# Step by step: choosing the strain along [010] under uniaxial stress for a wanted uniaxial stress in Si5GeN8 (Pm)

Using PET-MAD-S 1.6 in UPET, we will search for the strain along [010] under uniaxial stress at which the uniaxial stress of Si5GeN8 (Pm) comes to 5.56 GPa, allowing a deviation of 1.00 GPa. You cannot pick any value you like here. Runs are possible at -2.4, -1.2, +1.2 and +2.4 %, and at no other settings.

To begin, a run at -2.4 % yields -12.29 GPa. So far the value is too low. Since more stretching needs more tensile stress, the next setting should lie on the side this points to, so we try -1.2 %. It gives -6.06 GPa. From the last two runs, a linear estimate puts the target at roughly +1.0 %. We take +1.2 %, the nearest available setting, and obtain 5.31 GPa. This result is close enough to the target of 5.56 GPa, and the search stops here after three runs.

For reference, here are all the runs from this walkthrough, listed in the order they were carried out.

```
strain (%)  uniaxial stress (GPa)
-2.4                       -12.29
-1.2                        -6.06
1.2                          5.31
```